Which of 11 crystals of three elements has an effective hole mass of 0.833 mₑ, within 0.050 mₑ? Calculations with LDA (VWN) in FLEUR, one candidate at a time, can find out. These values rest on structures that had already been relaxed with a different method, rev-vdW-DF2. The table below lists the band gap of each candidate, taken from earlier calculations.

| candidate | structure | band gap (eV) |
|---|---|---|
| Sc2Ge2Se5 | P-3m1 | 0.7 |
| HfSnS4 | P-3m1 | 0.8 |
| Ge3SnSe4 | Pm | 0.5 |
| Pb2SeS | Amm2 | 0.6 |
| Sc2Ge2S5 | P-3m1 | 0.9 |
| MgGeO2 | P4mm | 1.4 |
| ZrSnS4 | P-3m1 | 0.7 |
| Ba2Bi2Se5 | P-3m1 | 0.4 |
| SnPbI4 | R-3m | 1.8 |
| Ca2Bi2Se5 | P-3m1 | 0.7 |
| In2PI | P-6m2 | 0.7 |

A useful pattern holds for crystals of three elements in earlier results: a larger band gap mostly comes with a larger effective hole mass.

The search starts with Ge3SnSe4, which gives 0.355 mₑ. Below the target, then. Next in line is Sc2Ge2Se5, chosen for its larger band gap of 0.7 eV, and it gives 0.819 mₑ. This crystal fits, and the search ends here.